# Finding the biaxial strain in the (001) plane that gives Li2HClO (Pnma) the wanted volume per atom

Question: at which biaxial strain in the (001) plane does Li2HClO (Pnma) reach a volume per atom of 14.608 Å³, to within 0.020 Å³? The answer comes from PBEsol calculations run in VASP. The available runs cover -1.2, 0, +1.2 and +2.4 %, and nothing in between or beyond.

A first calculation at 0 % comes out at 14.468 Å³. The value so far is too low. Since stretching a crystal usually gives it more volume, the next setting to try is +1.2 %, which gives 14.615 Å³.

That is within the tolerance, so the search stops here. An interpolation between the runs puts the exact value of 14.608 Å³ at about +1.14 %.